Using PBE in VASP 6.6.1, we searched for the biaxial strain in the (0001) plane giving a volume per atom of 9.582 Å³ for AlGa3O6 (R3), to within 0.040 Å³. The search was limited to the settings for which runs were possible, namely -3, -1.5, 0, +1.5 and +3 %.

At 0 %, the first result was 9.751 Å³.

The value was too high. Since stretching a crystal usually gives it more volume, the next run used -1.5 %, which gave 9.555 Å³.

That result lay close enough to the target of 9.582 Å³, so no further runs were made.